The aim was to find, among 11 crystals of space group Cm, a crystal whose density is 4.22 g/cm³ to within 0.10 g/cm³. Each candidate was calculated separately using r2SCAN in GPAW 26.7.0. The mean atomic mass of each candidate is already known and is listed below.

```json
[
  {"candidate": "Cd6TeSeS4", "mean atomic mass (u)": 84},
  {"candidate": "CsGeBr2Cl", "mean atomic mass (u)": 80},
  {"candidate": "Al3In2As4P", "mean atomic mass (u)": 64},
  {"candidate": "ZnCdO2", "mean atomic mass (u)": 52},
  {"candidate": "Al8As7P", "mean atomic mass (u)": 48},
  {"candidate": "Hg5Se2S3", "mean atomic mass (u)": 126},
  {"candidate": "Al3Ga2Sb4As", "mean atomic mass (u)": 78},
  {"candidate": "Si7Ge3Sn2", "mean atomic mass (u)": 54},
  {"candidate": "Mg2ZnAl3Sb3Te3", "mean atomic mass (u)": 79},
  {"candidate": "Mg2SiSnO6", "mean atomic mass (u)": 29},
  {"candidate": "TiWN", "mean atomic mass (u)": 82}
]
```

The choice of the next candidate is guided by earlier results for crystals of space group Cm, in which a higher mean atomic mass mostly coincided with a higher density. The calculation for ZnCdO2, the first candidate, gives 6.28 g/cm³. Since the result is above the target, I chose a crystal with a lower mean atomic mass, namely Mg2SiSnO6 (29 u), which gave 4.18 g/cm³. This is the crystal in question, and the search ends after two runs.